Pressure as a means to set the lattice parameter b of PtWSe2S2 (C2/m)

The aim here is to find the pressure that gives PtWSe2S2 (C2/m) a lattice parameter b of 3.5176 Å, within 0.0020 Å. All runs use rVV10, in the unnamed code. Runs are available only at 0, 1, 2 and 3 GPa.

The first run, at 0 GPa, gives 3.5477 Å. The result so far is too high. Since pressure usually shortens the lattice parameters, the next setting is 2 GPa. It gives 3.5175 Å. This is within the tolerance. The search ends here. Interpolating between the runs gives about 1.99 GPa for exactly 3.5176 Å.